Strain along [11-20] under uniaxial stress and the transverse strain of InCuSn2O6 (R3)

This section records a search for the strain along [11-20] under uniaxial stress at which the transverse strain of InCuSn2O6 (R3) equals -0.425 % to within 0.080 %. All runs used PBEsol in VASP 6.6.1. Calculations are possible at -2, -1, +1 and +2 % only, and at no other setting.

At -2 %, the first run gives 0.771 %.
The current value is too high. From physics, a crystal that is stretched in one direction usually shrinks across it. The next setting is therefore -1 %, and there the value is 0.380 %.
A straight line through the last two runs reaches the target at about +1.1 %. The nearest setting available is +1 %, which gives -0.376 %.
I stopped here: +1 % gives -0.376 %, which meets the target.